**Screening crystals of three elements by band gap**

Using VASP 6.6.1 at the HSE06 level, we looked for a crystal among 12 crystals of three elements whose band gap is 2.8 eV, within 0.2 eV, one calculation at a time. The crystal structures had been relaxed beforehand with PBE.

For all candidates the mean atomic mass is already available:

| candidate | structure | mean atomic mass (u) |
|---|---|---|
| Si3Sn2Pb3 | Pm | 118 |
| Ca3PI3 | Pm-3m | 76 |
| ZrPtSi | half-Heusler | 105 |
| Na2PtAs2 | Cmcm | 78 |
| Sn4PbTe5 | I4/mmm | 132 |
| K2HgO2 | I4/mmm | 62 |
| Ge3SnO8 | Immm | 39 |
| KMgSb | P4/nmm | 62 |
| HfTi3O8 | Cm | 38 |
| Mg4Se3S | Pm-3m | 46 |
| CaAgP | P-62m | 60 |
| SrZrO3 | Pnma | 45 |

Going by earlier results for crystals of three elements, candidates with a higher mean atomic mass should mostly have a smaller band gap, so the choice is made on that basis.

We began with ZrPtSi, which gives 1.7 eV. That is too low, so next is a crystal with a lower mean atomic mass: Na2PtAs2, at 78 u. It gives 0.0 eV. For Na2PtAs2 the value went the wrong way despite the rule of thumb, which shows that the mean atomic mass does not decide everything. We carried on. Since the value falls short, we chose HfTi3O8, with a lower mean atomic mass of 38 u, and obtained 3.8 eV. A straight line through the last two results puts the target at a mean atomic mass of about 49 u. Of those left, Mg4Se3S comes nearest (46 u), and it gives 2.8 eV. So this is the one, and the search is complete after four runs.